We're searching for the biaxial strain in the (0001) plane that gives AlGaPN (P3m1) a mean nearest-neighbour distance of 2.0579 Å, plus or minus 0.0010 Å, by running PBEsol in VASP 6.6.1 at several settings. The set of possible runs is limited to -2, -1, 0, +1 and +2 %.

Starting at +1 %, the result is 2.0641 Å. The value so far is too high. We know that stretching a crystal usually moves its atoms apart, so the next setting should lie on the side that corrects this. That points to -1 %, which gives 2.0508 Å. A straight line through the last two results hits the target at roughly +0.1 %. The nearest setting to that is 0 %, which gives 2.0573 Å. This is close enough to the target of 2.0579 Å, and we can stop.